Which biaxial strain in the (010) plane gives Si3Ge2C (Cm) the volume per atom we want?

For Si3Ge2C (Cm), which biaxial strain in the (010) plane gives a volume per atom of 17.473 Å³, within 0.030 Å³? I find out by running PBEsol calculations in GPAW 26.7.0. Keep in mind that the calculations cover just -1, 0, +1 and +2 %. Values in between were not computed.

I start at 0 % and get 17.104 Å³. The current result is too low. I use the fact that stretching a crystal usually gives it more volume to choose the side, and run +1 %. The result is 17.295 Å³. I fit a straight line to the last two runs and read off about +1.9 %. The run at +2 %, the nearest available setting, gives 17.490 Å³. That is close enough to 17.473 Å³, and the search ends.

The following table gathers the runs described above, listed in the order I ran them.

```
strain (%)  volume per atom (Å³)
0                         17.104
1                         17.295
2                         17.490
```